Among 12 crystals that contain ruthenium, one with a density of states near the Fermi level of 0.81 states/eV per atom, within 0.04 states/eV per atom, is sought. The density of states near the Fermi level is calculated for one candidate after another with r2SCAN in the unnamed code. All calculations were performed on structures relaxed with PBEsol.

Known values of the mean atomic mass are given for all candidates in the following table.

```
candidate   structure  mean atomic mass (u)
BaCaRu2O6      P4/mmm                  47.6
IrRu            P-3m1                 146.6
Sr2RuGeO6        I4/m                  44.5
Co4Ru            C2/m                  67.4
NiRu           P4/mmm                  79.9
CoRuSi2        P4/mmm                  54.0
CoRu             Cmcm                  80.0
Ba2RuSnO6      P4/mmm                  59.0
Al4CuRu          I422                  45.4
Mn2CoRuGe2      P-6m2                  69.2
SrRu2PbO6       I-42m                  59.3
CoRu        CsCl type                  80.0
```

Among crystals that contain ruthenium, a higher density of states near the Fermi level is mostly seen where the mean atomic mass is higher, according to earlier results. This guides the selection.

A density of states near the Fermi level of 1.22 states/eV per atom is obtained for the first candidate, CoRu (Cmcm). As the value is too high, CoRuSi2 is calculated next, its mean atomic mass being lower at 54.0 u. The result is 0.42 states/eV per atom. The last two results, joined by a straight line, suggest a mean atomic mass of about 66.7 u. Among those left, Co4Ru (67.4 u) is closest, and it gives 0.80 states/eV per atom. With this result, the search is concluded. This crystal meets the target.